### Screening crystals of space group Pm by longitudinal speed of sound

The aim is to find, among 11 crystals of space group Pm, one with a longitudinal speed of sound of 7.804 km/s, within 0.200 km/s. Candidates are calculated one by one with PET-MAD-S 1.6 in UPET.

Below is the mean nearest-neighbour distance for each candidate, as found in earlier calculations.

```
candidate      mean nearest-neighbour distance (Å)
Si3Ge2SnN8                                  1.7773
In5AgAu4                                    2.7794
Si5Ge7                                      2.3908
HfTiSiGe                                    2.5676
GaAuAsP                                     2.3769
Al5Ga2InAs6N2                               2.2082
Al4SbAs2P                                   2.4541
Si3CN4                                      1.6359
In3Ag3PbSb                                  2.8302
Hf2TaCN2                                    2.2247
Cu3Ag2PdSn2                                 2.7226
```

Earlier results for crystals of space group Pm show that those with a larger mean nearest-neighbour distance mostly have a lower longitudinal speed of sound. This guides the choice of candidate.

1. The search starts with Cu3Ag2PdSn2, which gives 3.840 km/s.
2. Below the target. Al5Ga2InAs6N2 has a smaller mean nearest-neighbour distance, 2.2082 Å, and gives 5.632 km/s.
3. That is too low, so the next candidate has a smaller mean nearest-neighbour distance: Si3Ge2SnN8, at 1.7773 Å. It gives 7.925 km/s.

A match. Search finished after three runs.